### Search for the biaxial strain in the (10-10) plane that gives ZnSe (wurtzite) a target in-plane stress

For ZnSe (wurtzite), the biaxial strain in the (10-10) plane is varied until the in-plane stress equals −2.858 GPa within 0.300 GPa. All runs use PET-OMAD-S in UPET. Only the settings -2.4, -1.2, +1.2 and +2.4 % can be used for runs.

First, +1.2 % is tried, giving 1.316 GPa. The value so far is too high. Since more stretching needs more tensile stress, −1.2 % was run next. It gave −1.401 GPa. A straight line through the two latest results meets the target at about −2.5 %. The setting −2.4 % is taken as nearest and gives −2.795 GPa. The target is reached within the tolerance, and the search is stopped.